This section looks for a band gap of 4.43 eV, within 0.10 eV, among 10 crystals that contain tin. We compute the band gap of each candidate separately, with HLE16 in VASP. These calculations start from structures relaxed beforehand with r2SCAN.

The table below gives the known mean atomic mass of each candidate.

```
candidate	mean atomic mass (u)
SnO2 (Pbcn)	50.2
Sc2SiSnO7 (Cm)	31.7
Hf3SnO8 (P2)	65.2
SnS2 (Fd-3m)	60.9
HfSnO4 (Pnc2)	60.2
Sc2TiSnO7 (Cm)	33.5
Sc2GeSnO7 (Cm)	35.7
HfSn3O8 (P2)	55.2
Si4Sn (C2/m)	46.2
Zn4Sn4Sb2AsP5 (P1)	75.6
```

For crystals that contain tin, a higher mean atomic mass mostly goes with a smaller band gap. The search uses this trend to pick candidates.

We start with Zn4Sn4Sb2AsP5. The calculated band gap is 0.60 eV. The result is too low. We turn to a lower mean atomic mass and choose Sc2GeSnO7 (35.7 u). It yields 4.24 eV. A linear estimate from the last two results points to a mean atomic mass near 33.6 u. The closest remaining candidate is Sc2TiSnO7 (33.5 u). Its result is 4.04 eV. This result goes the wrong way. By the rule of thumb, Sc2TiSnO7 should have come closer. Clearly the mean atomic mass is not the only factor. The search continues. Since the result is too low, Sc2SiSnO7 comes next. Its mean atomic mass of 31.7 u is lower. The calculation gives 4.44 eV. This meets the target of 4.43 eV, so the search ends here.